This report follows a search among 11 films with (11-20) faces. The target is a surface energy of 2.069 J/m² within 0.070 J/m², and we calculate each candidate with PBE in CP2K.

Earlier calculations provide the mean nearest-neighbour distance of each candidate, listed below.

| candidate | crystal structure | film | mean nearest-neighbour distance (Å) |
|---|---|---|---|
| InAlN2(11-20) | R-3m | 9.2 Å | 2.0006 |
| NbVN2(11-20) | P3m1 | 9.3 Å | 1.9043 |
| CaCd2As2(11-20) | P-3m1 | 4.5 Å | 2.7490 |
| Ni2SeS(11-20) | P-6m2 | 3.6 Å | 2.2597 |
| ScInN2(11-20) | R-3m | 6.6 Å | 2.1329 |
| LuSi2(11-20) | P6/mmm | 10.2 Å | 2.5444 |
| Cd2TeSe(11-20) | P3m1 | 4.5 Å | 2.6684 |
| SnPbSeS(11-20) | R3m | 6.4 Å | 2.6745 |
| SrAlGe(11-20) | P-6m2 | 4.3 Å | 2.7617 |
| AlB2(11-20) | P6/mmm | 9.0 Å | 1.9170 |
| Cd2SeS(11-20) | R3m | 4.3 Å | 2.5234 |

Among films with (11-20) faces, a larger mean nearest-neighbour distance mostly goes with a lower surface energy, according to earlier results. The search uses this to pick candidates.

First we calculate CaCd2As2(11-20) and obtain 0.542 J/m².

Too low. We therefore turn to AlB2(11-20), whose mean nearest-neighbour distance is smaller at 1.9170 Å, and obtain 2.110 J/m².

The result for AlB2(11-20), 2.110 J/m², meets the target of 2.069 J/m², so we stop here.